## Searching among crystals that contain copper for a prescribed bulk modulus

Which of 14 crystals that contain copper has a bulk modulus of 33.2 GPa, within 4.0 GPa? We calculate the bulk modulus one candidate at a time with PET-MAD-S 1.6 in UPET 0.3.1. Earlier calculations give the volume per atom of each candidate:

| candidate | structure | volume per atom (Å³) |
|---|---|---|
| InCuAgAu | P3m1 | 17.5 |
| LiCuHgPbTe4 | I-4 | 32.5 |
| InCu7 | Fm-3m | 12.7 |
| GaCuO2 | R-3m | 10.9 |
| Mg2CuAuF6 | Fm-3m | 11.8 |
| AlCuSn2P4 | I-4 | 22.1 |
| Ta2Al5Cu | P4/mmm | 15.3 |
| Nb4Cu3 | P6/mmm | 15.3 |
| Al5Cu | I4/mcm | 15.9 |
| GaCuTe2 | P4/mmm | 22.8 |
| CdCu4S5 | R3m | 18.6 |
| ZrGa2Cu | P4/nmm | 16.7 |
| GaInCu2Se4 | I-42m | 23.2 |
| GaCuSeS | P-4 | 20.2 |

Among crystals that contain copper, previous calculations indicate that those with a larger volume per atom tend to have a lower bulk modulus. The search uses this trend. We start with InCuAgAu, which gives 94.8 GPa. Since the value lies above the target, we choose GaInCu2Se4, a crystal with a larger volume per atom (23.2 Å³). It returns 61.7 GPa. The value is too high. Next comes LiCuHgPbTe4, with a larger volume per atom of 32.5 Å³, giving 33.3 GPa. This is the crystal sought, and the search ends after three runs.